At which biaxial strain in the (0001) plane does the in-plane stress of CoNi4Cu5 (P-6m2) come to -6.3 GPa, within 1.0 GPa? Runs with PET-OMat-S in UPET 0.3.1 were made to find out. Runs were possible only at the following settings: -3, -1.5, +1.5 and +3 %.

At -3 %, the first run gave -13.8 GPa. The value so far was too low. Since more stretching needs more tensile stress, the next run used -1.5 %, which gave -6.4 GPa. This was close enough to -6.3 GPa, and the search was closed after two runs.